Using VASP 6.6.1 with PBEsol, we change the biaxial strain in the (0001) plane for AlF3 (R-3c) until its density lies within 0.010 g/cm³ of 3.131 g/cm³. Only 0, +1, +2 and +3 % are available as settings for the runs.

Starting point: 0 %, giving 3.155 g/cm³. So far the result is too high, and stretching a crystal usually lowers its density. The search therefore moves to +1 % and obtains 3.103 g/cm³. Result: no suitable setting. The target 3.131 g/cm³ falls between the results of the adjacent settings 0 % and +1 %, both outside the tolerance. Best is 0 %, with 3.155 g/cm³, and a linear estimate gives about +0.5 %.